Finding the thickness of a film with (010) faces that gives MgZnO2 (Pmc2_1) the wanted mean nearest-neighbour distance

Question: which thickness of a film with (010) faces brings the mean nearest-neighbour distance of MgZnO2 (Pmc2_1) to 1.956 Å, within 0.003 Å? We use MACE-MPA-0 calculations in MACE to find out. The available settings are 5.6, 11.2, 16.8 and 22.4 Å. No other values can be used.

The first run is at 16.8 Å. It gives 1.965 Å.

Too high. With only one run, the direction is unknown. So we try 5.6 Å next and get 1.916 Å.

Between 5.6 Å and 16.8 Å the target must be crossed. So the next run is at 11.2 Å. This gives 1.955 Å.

This is within the tolerance, so the search ends.

The table below lists all runs in the order in which they were made.

| thickness (Å) | mean nearest-neighbour distance (Å) |
|---|---|
| 16.8 | 1.965 |
| 5.6 | 1.916 |
| 11.2 | 1.955 |